The question was which of 12 point defects in crystals that contain oxygen had a defect formation energy of 7.739 eV, within 0.300 eV. The defect formation energy was calculated for one candidate at a time with PET-OMat-S in UPET 0.3.1. Earlier calculations had given the outward shift of the neighbours for each candidate, listed in the table below.

```
candidate  crystal structure                                                                         defect  mean outward shift of neighbours (Å)
AlGa2InO6                 R3                                            Ga-on-In antisite, cell of 40 atoms                                 -0.11
ScAlCu2O4               P2/m                                            Cu-on-Al antisite, cell of 32 atoms                                  0.16
Ta2O5                   Cmmm                                      O vacancy (site 3 of 3), cell of 27 atoms                                 -0.06
HfTiCO                   R3m                                                   Hf vacancy, cell of 27 atoms                                  0.10
HfTiSi2O8              I-4m2                              Ti-on-Si antisite (site 1 of 2), cell of 36 atoms                                  0.14
Ga2O3                   C2/m                                      O vacancy (site 1 of 3), cell of 29 atoms                                 -0.09
Zr4H7O                 P-43m                                                   Zr vacancy, cell of 23 atoms                                  0.06
GeO2                I4_1/amd                                                    O vacancy, cell of 29 atoms                                  0.04
MgBe3O4                   Cm                                     Be vacancy (site 1 of 3), cell of 31 atoms                                  0.28
YClO                  P4/nmm                                                   Cl vacancy, cell of 23 atoms                                 -0.05
YSc3O6                    R3                                     Sc vacancy (site 1 of 3), cell of 39 atoms                                  0.29
MgZnO2                  P3m1  Zn-on-Mg antisite, −1.5% biaxial strain in the (0001) plane, cell of 36 atoms                                  0.02
```

The choice of candidates followed earlier results for point defects in crystals that contain oxygen, in which a larger outward shift of the neighbours mostly came with a higher defect formation energy. The calculation for the Ti-on-Si antisite in HfTiSi2O8, the starting candidate, gave -0.030 eV. Since the value fell short of the target, the next candidate was the Sc vacancy in YSc3O6, with a larger outward shift of the neighbours of 0.29 Å. Its result was 12.998 eV. The result was too high, so a crystal with a smaller outward shift of the neighbours was taken next: the Cu-on-Al antisite in ScAlCu2O4, whose outward shift of the neighbours is 0.16 Å. It gave 5.912 eV. To raise the value, the Be vacancy in MgBe3O4 was calculated next, its outward shift of the neighbours being 0.28 Å and thus larger. The result was 7.779 eV. As this crystal met the target of 7.739 eV, it was taken as the result of the search.